We want to find the biaxial strain in the (110) plane at which Al4CuRu (P4/mmm) has a volume per atom of 17.311 Å³, allowing a tolerance of 0.030 Å³. The calculations use PBE in SIESTA 5.4.2. Only the settings -1.5, -0.75, 0, +0.75 and +1.5 % were available for the runs.

The first run, at 0 %, gives 17.094 Å³. With the value too low, the choice of the next setting follows from the fact that stretching a crystal usually gives it more volume. Accordingly, +0.75 % is tried next, and it yields 17.222 Å³. From a straight line through the latest two values, the target falls at roughly +1.27 %. Running the nearest setting, +1.5 %, gives 17.359 Å³. No available setting meets the tolerance. The neighbouring settings +0.75 % and +1.5 % give results on either side of the target of 17.311 Å³, but neither is close enough. The closer of the two is +1.5 %, at 17.359 Å³. A straight line between the two results reaches the target at about +1.24 %.